The aim was to find the biaxial strain in the (010) plane that brings the density of KY2AgO4 (C2/m) to 5.51 g/cm³, within 0.01 g/cm³. I calculated it with PET-MAD-S 1.6 in UPET 0.3.1. Calculations are possible at -2.4, -1.6, -0.8 and 0 % only, and at no other setting.

The first run, at 0 %, gives 5.33 g/cm³. The current value is too low. From physics, stretching a crystal usually lowers its density. The next setting is therefore -1.6 %, and there the value is 5.45 g/cm³. A straight line through the two latest runs points to about -2.40 %. The nearest available setting is -2.4 %, where I obtained 5.51 g/cm³. That result lies close enough to the target of 5.51 g/cm³, and the search stops after three runs.